# Finding a crystal of chosen longitudinal speed of sound among crystals of three elements

Target: a longitudinal speed of sound of 5.125 km/s, within 0.100 km/s, among 9 crystals of three elements. Each candidate is calculated in turn using SevenNet-0 in SevenNet. For each candidate, the mean nearest-neighbour distance from earlier calculations is as follows.

```
candidate,structure,mean nearest-neighbour distance (Å)
LuAlO3,R3m,1.94
Ni2PtRu3,Cmmm,2.59
Mg5Sn2O7,C2/m,2.07
Mg3CdO4,P2/m,2.17
ThNa2F6,P-62m,2.30
Eu2TeSe,R-3m,3.15
Hf6TiC7,R-3m,2.30
CoNi2Pt,P2/m,2.56
Al3As2P,I-4m2,2.43
```

The choice is guided by earlier results for crystals of three elements: where the mean nearest-neighbour distance is larger, the longitudinal speed of sound is mostly lower. The first candidate is Eu2TeSe, with a longitudinal speed of sound of 3.095 km/s. The result falls short, so a smaller mean nearest-neighbour distance is tried: Ni2PtRu3, at 2.59 Å, gives 4.736 km/s. The straight line through the two latest results meets the target at a mean nearest-neighbour distance near 2.46 Å. The next candidate, Al3As2P (2.43 Å), returns 6.209 km/s. Drawing a straight line through the last two points gives a mean nearest-neighbour distance of roughly 2.55 Å. Nearest among the rest is CoNi2Pt (2.56 Å), yielding 5.128 km/s. Close enough to 5.125 km/s, so this crystal is the one looked for.